Locating the biaxial strain in the (0001) plane at which SrCeO3 (P3m1) reaches the wanted mean nearest-neighbour distance

Goal: find the biaxial strain in the (0001) plane at which the mean nearest-neighbour distance of SrCeO3 (P3m1) reaches 2.2999 Å, within 0.0008 Å. We run MACE-MPA-0 calculations in MACE 0.3.16. We can run the calculations only at -3, -2, -1 and 0 %.

Starting point 0 %. Result: 2.3110 Å. The value so far is too high. Since stretching a crystal usually moves its atoms apart, the next run moves to −1 %, which gives 2.3063 Å.

Drawing a straight line through the last two points puts the target near −2.4 %. At −2 %, the nearest option, we obtain 2.3019 Å. The trend is right but the step too small. We push on to −3 % and obtain 2.2981 Å. Between the neighbouring settings −3 % and −2 %, the result passes 2.2999 Å, but neither run lands within the tolerance. The closest setting is −3 % with 2.2981 Å. A linear estimate places the target at roughly −2.5 %.